We sought, among 10 crystals of space group P1, one with a formation energy of -0.4993 eV/atom, within 0.0700 eV/atom. The formation energy was calculated for one candidate at a time, using PBEsol in CP2K 2026.2.

The table below lists the known mean atomic mass of each candidate.

```
candidate     mean atomic mass (u)
Si3Ge5SnPb                      77
K2H4BrCl5O2                     27
Cd2SiGeAs3P                     73
Al4Co2CuPt                      61
Ta2SbAsO8                       57
Pd4Te3SeS4                      85
TiSiGe2N4O2                     31
Mg3ZnIn6Cd6                     94
GaInAg2TeSe3                    96
SiGe2SnO8                       35
```

Earlier results for crystals of space group P1 show that those with a higher mean atomic mass mostly have a higher formation energy, and this trend guided the choice of candidates.

With Pd4Te3SeS4 as the first candidate, the formation energy is -0.2444 eV/atom. Next, Si3Ge5SnPb was chosen for its lower mean atomic mass of 77 u, since the previous value was too high. It yields 0.1114 eV/atom. Against the expected trend, Si3Ge5SnPb moved the result further from the target. Since the mean atomic mass does not account for everything, we continued. Being too high, the value calls for a lower mean atomic mass. For Ta2SbAsO8, with 57 u, the result is -2.2386 eV/atom. Assuming a linear relation between the last two points, the target corresponds to a mean atomic mass of roughly 72 u. Among the candidates left, Cd2SiGeAs3P is closest at 73 u, and it yields -0.0817 eV/atom. With the value above the target, we turned to Al4Co2CuPt, whose mean atomic mass is lower at 61 u, giving -0.5152 eV/atom. Accordingly, this is the crystal being sought, found after five runs.